# Target in-plane stress for Zn3Cd2TeSe4 (Imm2): search over biaxial strain in the (001) plane

The biaxial strain in the (001) plane is sought at which Zn3Cd2TeSe4 (Imm2) has an in-plane stress of -0.74 GPa, to within 0.20 GPa. The in-plane stress is calculated with PBE using VASP. Calculations are available only at the following settings: -3, -1.5, +1.5 and +3 %.

A first calculation at +3 % gives 1.56 GPa. It is known that more stretching needs more tensile stress. As the value was too high, the search moved to -1.5 %, and the result was -0.87 GPa. The result agrees with the target of -0.74 GPa within the tolerance, so no further runs were made. An interpolation between runs places exactly -0.74 GPa at about -1.26 %.